We look among 12 crystals that contain silicon for a band gap of 0.918 eV within 0.050 eV, calculating one candidate after another with WC in PySCF. The crystal structures were relaxed beforehand with PBE. Already available for all candidates is the mean atomic mass:

| candidate | mean atomic mass (u) |
|---|---|
| Si3GeC4 (P-43m) | 25.6 |
| SiSn3O8 (Immm) | 42.7 |
| Si7Ge3 (Cm) | 41.4 |
| TiSiC2 (P6_3mc) | 25.0 |
| SiGe (Pmm2) | 50.4 |
| Si3Ge4Sn (P-43m) | 61.7 |
| Si2Ge2Sn (R3m) | 64.0 |
| SiGe4Sn3 (P-43m) | 84.3 |
| Ti3Co3SiGe2 (P-6) | 54.9 |
| SiSnC2 (P6_3mc) | 42.7 |
| SiSn (rock salt) | 73.4 |
| SiSn (CsCl type) | 73.4 |

Guide: for crystals that contain silicon, earlier results show a smaller band gap mostly where the mean atomic mass is higher. For SiGe, tried first, the band gap comes out at 0.456 eV. Too low, hence SiSn3O8, with mean atomic mass 42.7 u, which is lower. It gives 0.943 eV. This matches 0.918 eV within the tolerance, so this crystal is the one looked for.